### Locating a prescribed effective electron mass within a set of crystals of four elements

We seek a crystal with an effective electron mass of 0.327 mₑ, within 0.010 mₑ, among 9 crystals of four elements. Each candidate is calculated in turn with PBE, using ABINIT. Before these calculations, all structures had been relaxed with PBEsol. Earlier calculations give the minimum direct gap of each candidate. The values are listed below.

| candidate | minimum direct gap (eV) |
|---|---|
| ZrHfPb2O6 (P4mm) | 2.50 |
| ZnCd5Se4S2 (P3m1) | 0.69 |
| YSc2GaN4 (C2/m) | 1.19 |
| CdPbTeSe (P3m1) | 1.37 |
| Cs2SnI3Br3 (Fmm2) | 0.32 |
| AlGaCu2O4 (P-3m1) | 2.11 |
| Cd5SnSe4S2 (P3m1) | 0.75 |
| BaCaBr2F2 (R3m) | 4.84 |
| LuCuBrN (P3m1) | 1.90 |

Earlier results for crystals of four elements show that a larger minimum direct gap mostly goes with a larger effective electron mass. This trend guides the choice of candidates. The search starts with BaCaBr2F2, which gives 0.453 mₑ. The value exceeds the target, so the search moves to a smaller minimum direct gap. The next candidate, ZrHfPb2O6, has 2.50 eV. It yields 0.326 mₑ. This is the crystal that was looked for. No further candidate needs to be examined.